Search over strain along [0001] under uniaxial stress for a target uniaxial stress of Ti6GaBSb (P-6)

This section determines the strain along [0001] under uniaxial stress for which Ti6GaBSb (P-6) has a uniaxial stress of 1.66 GPa, with a tolerance of 0.20 GPa. The calculations were done with GPAW at the PBE level. Permitted settings for the runs: -1, -0.5, +0.5 and +1 %.

The first run, at -0.5 %, gives -0.78 GPa. Given that the present value is too low and that more stretching needs more tensile stress, the appropriate next setting is +0.5 %. It gives 0.77 GPa.

The linear estimate is +1.07 %. The next run is therefore at +1 %, and it gives 1.53 GPa. This meets the target of 1.66 GPa within the tolerance, and the search stops here.